**Which of the films with (110) faces reaches the wanted electron affinity**

The aim is to find, among 9 films with (110) faces, one with an electron affinity of 4.60 eV, within 0.07 eV. Candidates are calculated one after another with r2SCAN+rVV10 in VASP 6.6.1. The structures were relaxed with a different method, r2SCAN, before these calculations. Known values of the band gap, from earlier calculations, are listed for each candidate below.

| candidate | crystal structure | film | band gap (eV) |
|---|---|---|---|
| ZnS(110) | zinc blende | 9.5 Å | 2.90 |
| BiVO4(110) | I4_1/amd | 5.2 Å | 3.62 |
| ZrSiO4(110) | I4_1/amd | 9.4 Å | 4.71 |
| BP(110) | zinc blende | 9.6 Å | 0.73 |
| Ga3AsN2(110) | Cmc2_1 | 10.3 Å | 1.51 |
| Rb2ICl(110) | P4/mmm | 14.6 Å | 4.14 |
| SiGe(110) | zinc blende | 9.8 Å, H-capped | 1.29 |
| Mg2SeS(110) | P4/mmm | 10.6 Å | 3.06 |
| BeSnAs2(110) | I-42d | 15.8 Å | 0.57 |

Among films with (110) faces, a larger band gap mostly goes with a smaller electron affinity, according to earlier results. The search uses this as a guide.

1. The first candidate is BiVO4(110). Its electron affinity comes out as 4.41 eV.
2. The result is below the target. A crystal with a smaller band gap is next, Mg2SeS(110) at 3.06 eV, and it gives 2.71 eV.
3. The result for Mg2SeS(110) moved away from the target, against the rule of thumb. So the band gap is not all that counts. The search goes on. Since the value is too low, BeSnAs2(110) is chosen next for its smaller band gap, 0.57 eV. It gives 4.57 eV.

This is the crystal the search was aiming for.